Calculations with PBEsol, run in the unnamed code, are used to find the biaxial strain in the (001) plane that gives AlGa4As4P (Cm) a mean nearest-neighbour distance of 2.4139 Å within 0.0009 Å. The available settings are limited to 0, +0.75, +1.5 and +2.25 %, and no runs can be made at other values.

Starting at +0.75 %, the result is 2.4210 Å. As stretching a crystal usually moves its atoms apart, and the present result is too high, the setting 0 % lies on the appropriate side. Its run gives 2.4141 Å. The result lies within the tolerance of the target value, so the search is complete after two runs.